# Locating a desired electron affinity among films that contain oxygen

Among 13 films that contain oxygen, one with an electron affinity of 1.8 eV, within 0.1 eV, was sought by calculating candidates in sequence with SIESTA 5.4.2 and vdW-DF-C09. Before these calculations, I relaxed the crystal structures with PBEsol. For each candidate, the band gap was already available from earlier calculations. These values are as follows.

<table>
<tr><th>candidate</th><th>crystal structure</th><th>film</th><th>band gap (eV)</th></tr>
<tr><td>Mg2Si2SeO5(100)</td><td>–</td><td>12 Å, Se at the surface</td><td>0.835</td></tr>
<tr><td>V2CdO6(010)</td><td>C2/m</td><td>3.5 Å</td><td>2.482</td></tr>
<tr><td>LiTaO3(11-20)</td><td>R3c</td><td>5.1 Å</td><td>3.881</td></tr>
<tr><td>LiIO3(10-10)</td><td>P6_3</td><td>9.4 Å</td><td>3.718</td></tr>
<tr><td>TiO2(001)</td><td>I4_1/amd</td><td>7.2 Å</td><td>1.548</td></tr>
<tr><td>GaInO3(0001)</td><td>R-3</td><td>14.1 Å</td><td>1.724</td></tr>
<tr><td>SiGeO4(001)</td><td>P2_1</td><td>21.1 Å</td><td>2.878</td></tr>
<tr><td>Al2O3(0001)</td><td>R-3c</td><td>10.9 Å</td><td>4.940</td></tr>
<tr><td>AlInCu2O4(010)</td><td>C2/m</td><td>4.6 Å</td><td>0.469</td></tr>
<tr><td>SrHfO3(100)</td><td>I4/mcm</td><td>5.7 Å</td><td>3.873</td></tr>
<tr><td>Mg2ZnO3(001)</td><td>C2/m</td><td>17.0 Å</td><td>2.192</td></tr>
<tr><td>HfO2(001)</td><td>P4_2/mnm</td><td>8.0 Å</td><td>3.258</td></tr>
<tr><td>Li4TaAlO6(010)</td><td>Amm2</td><td>15.5 Å</td><td>3.139</td></tr>
</table>

The choice was guided by earlier results for films that contain oxygen, in which a larger band gap mostly came with a smaller electron affinity.

A first calculation for TiO2(001) gave 4.6 eV. This is too high, so I turned to a crystal with a larger band gap: LiTaO3(11-20), whose band gap is 3.881 eV. It gave 2.5 eV. From the last two results, a linear estimate pointed to a band gap of about 4.659 eV. Among the remaining candidates, Al2O3(0001) was closest, with 4.940 eV, and its result was 1.8 eV. This crystal is the one that was sought, and the search ended after three runs.